# Determination of the biaxial strain in the (001) plane that yields a prescribed strain normal to the plane in BN (zinc blende)

A sequence of runs with CHGNet 0.3.0 in the chgnet package is carried out to identify the biaxial strain in the (001) plane at which the strain normal to the plane of BN (zinc blende) equals 2.236 % within 0.200 %. The settings considered here are restricted to -2, -1, +1 and +2 %.

Starting at +1 %, the calculation gives -1.083 %. It is known that a crystal that is stretched in a plane usually gets thinner across it. With the current value too low, the calculation was therefore repeated at -2 %, which yielded 2.238 %. The target is thus reached within the tolerance, and the search was completed after two runs.